**Finding the biaxial strain in the (010) plane that gives AlGa4InN6 (Cm) a chosen mean nearest-neighbour distance**

At what biaxial strain in the (010) plane is the mean nearest-neighbour distance of AlGa4InN6 (Cm) equal to 1.949 Å, within 0.002 Å? PBEsol calculations in VASP give the answer. Runs are possible only at the following settings: -2, -1, 0, +1 and +2 %.

Starting at 0 % gives 1.941 Å.

So far the result is too low. Because stretching a crystal usually moves its atoms apart, the search moves to +2 %, which gives 1.960 Å.

A straight line through the last two runs reaches the target at about +0.8 %. The nearest available setting is +1 %, which gives 1.950 Å.

This meets the target of 1.949 Å within the tolerance, and the search ends after three runs.